Our task is to locate the strain along [100] under uniaxial stress that brings the maximum zone-centre phonon frequency without LO shift of ThGeO4 (I4_1/amd) to 842.52 cm⁻¹, within 1.00 cm⁻¹, by means of r2SCAN calculations in the unnamed code. Calculations are available only at the following settings: -3, -2, -1 and 0 %.

Starting at 0 %, we obtain 826.94 cm⁻¹. The first run was placed at one end of the range of settings, and its result came out too low. Only settings on one side are left to try, so the search moves to -2 %, which gives 842.13 cm⁻¹. This lies within the tolerance of the target, and the search ends here after two runs.